**Sifting through crystals of space group P4/nmm in pursuit of a given bulk modulus**

Among 11 crystals of space group P4/nmm, is there one whose bulk modulus comes to 225 GPa, within 8 GPa? The bulk modulus of each candidate is worked out in turn, using PBEsol in VASP. The mean nearest-neighbour distance of every candidate is known from earlier calculations and is listed here.

| candidate | mean nearest-neighbour distance (Å) |
|---|---|
| KCdSb | 3.147 |
| NaPbSb | 3.161 |
| ZrS | 2.593 |
| AgBiTeO | 2.613 |
| KLiS | 2.727 |
| WMo | 2.719 |
| GdBrO | 2.553 |
| MgInBi | 3.063 |
| MgTlBi | 3.086 |
| TaNi | 2.563 |
| HfTaN | 2.188 |

Previous results for crystals of space group P4/nmm suggest a useful rule: where the mean nearest-neighbour distance is larger, the bulk modulus is mostly lower. The search makes use of this. For MgInBi, the first crystal calculated, the bulk modulus is 35 GPa. To bring the value up, the next choice has a smaller mean nearest-neighbour distance: GdBrO, at 2.553 Å, giving 31 GPa. Here the rule of thumb fails: the value for GdBrO moves away from the target, so the mean nearest-neighbour distance cannot be all that matters. The search carries on. To bring the value up, the next choice has a smaller mean nearest-neighbour distance: HfTaN, at 2.188 Å, giving 225 GPa. This is the crystal being sought, so the search ends here.